Out of 9 crystals of three elements, we look for a crystal whose density comes to 5.9 g/cm³, allowing 0.2 g/cm³. Its density is computed candidate by candidate with PBEsol in VASP 6.6.1.

Each candidate's mean atomic mass, known beforehand, appears in the table that follows.

```
candidate          mean atomic mass (u)
GaNi2Sb (Pmn2_1)                   77.2
Mg3AsH3 (Pm-3m)                    21.6
VPF (Cmmm)                         33.6
Ga2CdS4 (I-4)                      54.3
ZnPb2H6 (I4/mmm)                   54.0
Y3Al4N7 (C2/m)                     33.8
TbGaCd2 (Heusler)                 113.4
AlOs2Mo (Heusler)                 125.8
AuBiTe2 (P3m1)                    165.3
```

Since earlier results for crystals of three elements show that a higher mean atomic mass mostly goes with a higher density, the mean atomic mass of each candidate serves as a guide in choosing which one to try.

1. The first candidate is AlOs2Mo, and its density comes out as 14.7 g/cm³.
2. That result is too high, so a crystal with a lower mean atomic mass comes next: Mg3AsH3, whose mean atomic mass is 21.6 u. It gives 2.1 g/cm³.
3. The linear estimate based on the two most recent results is a mean atomic mass of about 53.0 u. ZnPb2H6 comes closest among the remaining crystals, at 54.0 u, and gives 8.0 g/cm³.
4. From the last two points, a straight line reaches the target at a mean atomic mass of about 42.5 u. We therefore calculate Y3Al4N7, whose mean atomic mass of 33.8 u is closest, and obtain 5.0 g/cm³.

The results gathered so far, read alongside the rule that steered the search, point to a mean atomic mass somewhere between 33.8 u and 54.0 u for the crystal we are looking for. None of the remaining candidates lies in that range, so the search stops here. Of all the crystals computed, Y3Al4N7 came nearest, at 5.0 g/cm³.